**Screening crystals that contain zinc for a target effective electron mass**

One of 13 crystals that contain zinc is wanted whose effective electron mass is 0.31 mₑ within 0.01 mₑ. The effective electron mass comes from PBEsol runs in Quantum ESPRESSO, one crystal per run. Previous calculations provide the band gap for each candidate, shown in the table.

| candidate | structure | band gap (eV) |
|---|---|---|
| MgZnGe2O6 | R3 | 3.0 |
| Zn8TeSe7 | R3m | 0.4 |
| ZnCd3Se2S2 | Cmm2 | 0.8 |
| MgZn3Se4 | P3m1 | 1.4 |
| MgZn4Se2S3 | R3m | 1.6 |
| MgZnAl2Ga2O8 | Imm2 | 3.5 |
| Zn2SbAsO7 | C2/m | 1.3 |
| Zn2Cd3Te5 | R3m | 0.7 |
| Zn4CdSe2S3 | R3m | 1.2 |
| Zn4CdSe5 | R3m | 0.8 |
| ZnCd4Se3S2 | Imm2 | 0.7 |
| Mg3Zn2CdSe6 | P3m1 | 1.2 |
| ZnBe2F6 | C222 | 6.0 |

In earlier results for crystals that contain zinc, band gaps and effective electron masses mostly rise together: a larger band gap, a larger effective electron mass. The selection follows this trend.

We start with Zn4CdSe2S3 and obtain 0.13 mₑ.

The value falls short of the target, so the next candidate has a larger band gap. MgZnGe2O6, at 3.0 eV, gives 0.28 mₑ.

The linear estimate is a band gap of about 3.4 eV. Of the remaining candidates, MgZnAl2Ga2O8 comes closest with 3.5 eV, and it gives 0.30 mₑ.

This is the crystal that was looked for. Total: three runs.